### Searching crystals that contain gallium for a target maximum zone-centre phonon frequency without LO shift

Calculations with PBE in VASP 6.6.1 are run on one candidate at a time to find which of 14 crystals that contain gallium has a maximum zone-centre phonon frequency without LO shift of 720.04 cm⁻¹, within 30.00 cm⁻¹.

Before any calculation of the target property, the mean atomic mass of every candidate was already available, as listed below.

| candidate | structure | mean atomic mass (u) |
|---|---|---|
| GaInSbP | R3m | 84 |
| Al5GaN6 | P31m | 24 |
| GaCo2As | P2_1 | 66 |
| SrGaSiH | P3m1 | 47 |
| Sc2AlGaN4 | C2/m | 30 |
| Ga3Ag2 | P-3m1 | 85 |
| GaIn2As3 | Imm2 | 87 |
| GaAlSb2 | Pmc2_1 | 85 |
| Ga2O3 | C2/m | 37 |
| Ga2SeS2 | Imm2 | 57 |
| YScGaN3 | I4mm | 41 |
| GaSnPbH | P3m1 | 99 |
| Ga3As2P | Imm2 | 65 |
| AlGa2In2Sb5 | Imm2 | 100 |

Among crystals that contain gallium, earlier results indicate that a higher mean atomic mass mostly goes with a lower maximum zone-centre phonon frequency without LO shift, so the search was steered by the mean atomic mass of each candidate.

1. For Ga3As2P, the first crystal tried, the result is 339.05 cm⁻¹.
2. Being below the target, this calls for a lower mean atomic mass. The next candidate is therefore Ga2O3, whose mean atomic mass of 37 u leads to 705.82 cm⁻¹.

With this the search ended, since this crystal meets the target of 720.04 cm⁻¹, after two runs in total.